A search among crystals of space group P4/nmm for a chosen isotopically pure lattice thermal conductivity at 300 K

The task is to identify, from 13 crystals of space group P4/nmm, a crystal whose isotopically pure lattice thermal conductivity at 300 K equals 3.65 W/(m K) within 0.30 W/(m K). I proceed candidate by candidate, calculating the isotopically pure lattice thermal conductivity at 300 K with PBEsol in VASP.

For each candidate I already have the transverse speed of sound from previous calculations, which the following table lists.

| candidate | transverse speed of sound (km/s) |
|---|---|
| KMgSb | 2.16 |
| NaZnP | 2.84 |
| KMgP | 3.18 |
| LaClO | 2.62 |
| NaMgAs | 2.67 |
| ScInN2 | 4.32 |
| CsLiS | 2.00 |
| LiBeP | 4.73 |
| KNaTe | 1.79 |
| KLiSe | 2.36 |
| NaZnAs | 2.28 |
| CsCdP | 1.75 |
| CaClF | 3.09 |

Earlier results for crystals of space group P4/nmm show that those with a higher transverse speed of sound mostly have a higher isotopically pure lattice thermal conductivity at 300 K. I use this to guide the choice of the next candidate.

The search starts with KMgP. Its isotopically pure lattice thermal conductivity at 300 K is 4.23 W/(m K). This is too high, so I turned to a crystal with a lower transverse speed of sound: CaClF, whose transverse speed of sound is 3.09 km/s. It gives 3.46 W/(m K). With this, I have found the crystal sought. The search took two runs.